The aim was to find which of 12 crystals that contain tellurium had an effective hole mass of 1.38 mₑ, within 0.04 mₑ. The effective hole mass was calculated for one candidate at a time with LDA in GPAW with local orbitals. Relaxed structures were taken from prior r2SCAN+D3(BJ) calculations.

The band gap of each candidate was known from earlier calculations and is listed below.

```
candidate,structure,band gap (eV)
Sc3SbTe4Se2,Pm,0.5
Bi2As4Te8Se,Cm,0.4
Ga3SbTe4Se2,Pm,0.4
Bi2Sb2TeSe2S3,Pm,0.3
TeCl2,rutile,0.6
Sc6Te7Se2,C2/m,0.6
WMoTe2S2,Cm,0.8
Bi6Te7Se2,C2/m,0.4
TeBr2,rutile,0.5
Sc4Bi2Te8Se,Cm,0.6
TeI2,rutile,0.6
Ga4TeSe3,P3m1,0.4
```

In earlier results for crystals that contain tellurium, those with a larger band gap mostly also had a larger effective hole mass, and this trend guided the search.

Ga4TeSe3 was taken as the first candidate. Its effective hole mass was 0.16 mₑ. The value fell short of the target, so the search moved to a larger band gap, taking WMoTe2S2 (0.8 eV). It gave 1.38 mₑ. With 1.38 mₑ, WMoTe2S2 came within the tolerance, and the search stopped after two runs.